In this exercise we ask at which biaxial strain in the (001) plane the mean nearest-neighbour distance of TiAlCoCu (P4mm) reaches 2.493 Å, within 0.001 Å. We answer it with PBEsol calculations in GPAW 26.7.0. Only the settings -0.8, 0, +0.8 and +1.6 % are open to us, so we work with these.

At 0 %, the first calculation gives 2.498 Å.

So far the result is too high. Here it helps that stretching a crystal usually moves its atoms apart. Following that, we move to -0.8 %, which gives 2.493 Å.

That is close enough. The setting -0.8 % gives 2.493 Å, and the target of 2.493 Å is met after two runs.